I want to find which of the 12 crystals that contain tellurium reaches a formation energy of -0.76 eV/atom, within 0.03 eV/atom. To answer this I calculate one candidate at a time with r2SCAN in VASP.

The mean atomic mass of each candidate is known in advance, as listed here.

| candidate | structure | mean atomic mass (u) |
|---|---|---|
| K3NaIn4Te8 | P422 | 101.3 |
| Mg5ZnTe6 | P-31m | 79.4 |
| ZnAu2GeTe4 | I-4 | 130.3 |
| Ge2BiSbTe5 | Cm | 123.8 |
| Zn5SnTeSe5 | P3m1 | 80.7 |
| Cu2HgSiTe3S | Cm | 96.3 |
| Ge2Sb2Te4S | Cm | 103.5 |
| Cd5TeSeS3 | Imm2 | 86.5 |
| Sn2PbTe2Se | P3m1 | 129.8 |
| Mg5Te3Se2 | Cm | 66.2 |
| Ga2CuAgTe3Se | P1 | 96.6 |
| AlInCdTe2S2 | C2 | 81.9 |

Earlier results for crystals that contain tellurium show that those with a higher mean atomic mass mostly have a higher formation energy. I used this to guide the choice.

I began with Ga2CuAgTe3Se. Its formation energy comes out as -0.34 eV/atom.

Since the result is above the target, I picked a crystal with a lower mean atomic mass: Mg5Te3Se2, at 66.2 u. It gives -1.21 eV/atom.

The straight line through the last two results meets the target near a mean atomic mass of 81.9 u, so I ran AlInCdTe2S2, whose mean atomic mass of 81.9 u is the closest left. It gives -0.74 eV/atom.

The answer is AlInCdTe2S2, at -0.74 eV/atom, found in three runs.